Strain normal to the plane of MoGe2 (I4/mmm) as a function of biaxial strain in the (001) plane

We search for the biaxial strain in the (001) plane that brings the strain normal to the plane of MoGe2 (I4/mmm) to -0.43 % ± 0.05 %, using r2SCAN in GPAW 26.7.0. Calculations are available only at -1, -0.5, +0.5 and +1 %.

A first calculation at -1 % returns 0.48 %. The search moves to -0.5 %, because the value is too high and a crystal that is stretched in a plane usually gets thinner across it. The result there is 0.23 %. A straight line through the last two results puts the target near +0.82 %. We run the nearest available setting, +1 %, and get -0.43 %. This is within the tolerance, so the search ends after three runs.